We want to know at which pressure the density of Ta3VO10 (Pm) comes to 7.630 g/cm³, allowing a deviation of 0.040 g/cm³. Calculations with LDA in VASP give the answer. You may choose only among 0, 3, 6 and 12 GPa, since no other settings can be run.

The first run, at 0 GPa, gives 6.906 g/cm³. We know that pressure raises the density. With the current value too low, this points to 3 GPa as the next setting, which gives 7.104 g/cm³. From the last two runs, a linear estimate gives about 11.0 GPa. The run at 12 GPa, the nearest setting available, yields 7.643 g/cm³. This is within the tolerance, so the search ends after three runs.

The runs discussed above are gathered in the following table, listed in the order they were carried out.

| pressure (GPa) | density (g/cm³) |
|---|---|
| 0 | 6.906 |
| 3 | 7.104 |
| 12 | 7.643 |